Finding the biaxial strain in the (001) plane that gives HfO2 (Pca2_1) a chosen density

At which biaxial strain in the (001) plane does the density of HfO2 (Pca2_1) come to 10.47 g/cm³, within 0.02 g/cm³? We determine this with PBEsol in Quantum ESPRESSO 7.5. Calculations are possible at -1.5, -0.75, 0, +0.75 and +1.5 % and at no intermediate or further settings.

At 0 %, the first run yields 10.58 g/cm³. So far the result is too high, and stretching a crystal usually lowers its density. The search therefore continues with +1.5 % and obtains 10.37 g/cm³. The last two runs, joined by a straight line, point to about +0.79 %. At +0.75 %, the nearest available setting, the result is 10.47 g/cm³. This is close enough to the target of 10.47 g/cm³, which ends the search after three runs.